Calculations with PBE in GPAW were used to determine the share of Ag replaced by Au for which MgAg (CsCl type) reaches a mean nearest-neighbour distance of 2.8628 Å, within 0.0010 Å. The available runs are restricted to 0, 25, 50, 75 and 100 %, and intermediate settings were not computed.

Starting at 0 %, we obtain 2.8866 Å. With the first run at an extreme setting giving too high a value, there was only one way to go, and 50 % was run next, giving 2.8719 Å.

The last two runs, joined by a straight line, suggest roughly 81 %, and the nearest setting we could use, 75 %, yields 2.8656 Å. The change was in the right direction but too small, and the next run, at 100 %, goes further. It gives 2.8630 Å. The result falls within the tolerance, so no further runs are needed. In total the search took four runs.

Taken together, the runs described above are shown in the table below in the sequence in which they were done.

```
share replaced (%)	mean nearest-neighbour distance (Å)
0	2.8866
50	2.8719
75	2.8656
100	2.8630
```